Calculations with PBE+D3(BJ) in VASP are used to find the pressure at which AuSbPI (Pmc2_1) has a volume per atom of 23.60 Å³, to within 0.07 Å³. Calculations are available for 0, 1, 2 and 4 GPa only.

At 4 GPa, the first run yields 23.04 Å³. The result is too low, and pressure lowers the volume per atom. The next setting is therefore 2 GPa, for which 23.63 Å³ is obtained. This is within the tolerance, and the search is ended. An interpolation between the runs gives about 2.10 GPa as the setting for exactly 23.60 Å³.